Among 12 films that contain bromine, I searched for one with an ionisation energy of 6.57 eV, within 0.05 eV. The calculations used PBEsol in GPAW 26.7.0, one candidate per run. Earlier calculations give the band gap of each candidate. Here they are:

| candidate | crystal structure | film | band gap (eV) |
|---|---|---|---|
| Ag3IBr2(110) | I4/mmm | 11.6 Å | 0.9 |
| BaBr2(001) | Pnma | 19.7 Å | 4.2 |
| Rb2CuBr2Cl2(001) | Cmce | 7.1 Å | 0.5 |
| TlSbPBr(11-20) | R3m | 7.9 Å | 1.1 |
| Na3I2Br(11-20) | P-6m2 | 6.5 Å | 3.5 |
| Cs2Ga2Br3Cl3(110) | Fmm2 | 11.3 Å | 0.8 |
| CsBrF(110) | I4/mmm | 12.1 Å | 2.6 |
| CaBrCl(111) | – | 8 Å, Br at the surface | 4.9 |
| Na5Br2Cl3(100) | C2/m | 13.6 Å | 4.4 |
| CsPbBr3(010) | Pnma | 6.8 Å | 3.4 |
| Cs2SnBr6(111) | Fm-3m | 6.2 Å | 1.8 |
| SrBrF(100) | P4/nmm | 10.4 Å | 4.3 |

Earlier results for films that contain bromine show that those with a larger band gap mostly have a higher ionisation energy. I used that to choose among the candidates.

The search began with CsPbBr3(010). That gives 5.86 eV. That is too low. So the next candidate has a larger band gap: CaBrCl(111), at 4.9 eV. It gives 7.41 eV. From the last two runs, a linear estimate gives a band gap of roughly 4.1 eV. BaBr2(001) has 4.2 eV, the nearest of those left. The result is 6.16 eV. A straight line through the last two points suggests a band gap of about 4.4 eV. So I took Na5Br2Cl3(100), at 4.4 eV, the closest remaining match. That gives 6.44 eV. The short answer is that the search found nothing. In total it took four runs. Based on what we computed and on the search rule, the band gap we need lies between 4.4 eV and 4.9 eV. I went through the candidates we had not tried yet. None of them has a band gap in that range. The best we got was 6.44 eV, for Na5Br2Cl3(100).